# Screening crystals that contain scandium for a target effective electron mass

Objective: one of 11 crystals that contain scandium with an effective electron mass of 0.794 mₑ, to within 0.020 mₑ. Method: PBEsol in FLEUR MaX-R8.1, one candidate per run. Input structures were relaxed with PBE in a separate step.

From earlier calculations, the candidates have the following band gaps:

```
candidate          band gap (eV)
ScInO3 (P6_3/mmc)          2.114
ScInO3 (R3c)               2.630
CuScO2 (P3m1)              1.197
Sc2GaN3 (Immm)             0.802
CsRbKScH6 (F-43m)          2.723
ScInN2 (P-3m1)             0.647
ScAlGaN3 (Imm2)            1.585
Sc3InN4 (C2/m)             0.936
LaY2ScO6 (R3)              4.212
LaScO3 (P3m1)              3.427
Sc3GaN4 (R-3m)             0.473
```

For crystals that contain scandium, a larger effective electron mass is mostly found together with a larger band gap, according to earlier results. Candidates are chosen accordingly. Starting with LaScO3, the effective electron mass is 1.017 mₑ. This is above the target, so the next candidate has a smaller band gap: ScInO3 (P6_3/mmc), with a band gap of 2.114 eV. It gives 0.282 mₑ. Assuming a straight line through the last two results, the target lies at a band gap of about 3.029 eV. CsRbKScH6 (2.723 eV) is closest and yields 0.781 mₑ. The crystal therefore matches the target of 0.794 mₑ within tolerance, after three runs.